This section searches 12 crystals that contain manganese for one with a maximum atomic spin moment of 4.2 μB within 0.1 μB. Each candidate's maximum atomic spin moment is calculated in turn with LDA, using CP2K. Prior to these calculations, all structures had been relaxed using rev-vdW-DF2. Earlier calculations give the following values of density of states near the Fermi level for the candidates.

```
candidate     structure  DOS within 0.2 eV of the Fermi level (states/eV per atom)
TiMnSe3             R3m                                                       0.62
VMnBr2N2          P-6m2                                                       0.47
MnCrP2S6             C2                                                       0.27
MnPSe3             C2/m                                                       0.36
Mn2PbP2        P6_3/mmc                                                       0.59
Mg2Mn2Te2SeS       P4mm                                                       0.17
MnZnO2             P4mm                                                       0.23
MnNiTe2             R3m                                                       0.47
Mn2PI              P3m1                                                       0.40
Mn2SbP2        P6_3/mmc                                                       0.57
Mn2Sb2Te5         P-3m1                                                       0.16
VMnTe4            P-6m2                                                       0.58
```

Earlier results for crystals that contain manganese show that those with a higher density of states near the Fermi level mostly have a smaller maximum atomic spin moment, and this guides the choice of candidates.

1. Starting with Mn2Sb2Te5 gives a maximum atomic spin moment of 4.6 μB.
2. This is too high, so a crystal with a higher density of states near the Fermi level comes next: MnCrP2S6, whose density of states near the Fermi level is 0.27 states/eV per atom. It gives 4.3 μB.

This crystal is therefore the one being looked for.